The target is a volume per atom of 14.20 Å³ for Ti2Si3Ge (P2/c), with a tolerance of 0.05 Å³. We vary the biaxial strain in the (001) plane and compute each setting with PET-OMat-S in UPET. Runs are possible only at -2, -1, 0, +1 and +2 %, and the search therefore stays within this set.

The first run, at 0 %, gives 14.65 Å³. So far the value is too high. We know that stretching a crystal usually gives it more volume. The next run therefore uses -1 % and returns 14.42 Å³. A straight line through the last two runs reaches the target at about -2.0 %. The nearest available setting is -2 %, and it gives 14.18 Å³. With this result inside the tolerance around the target of 14.20 Å³, the search concludes after three runs.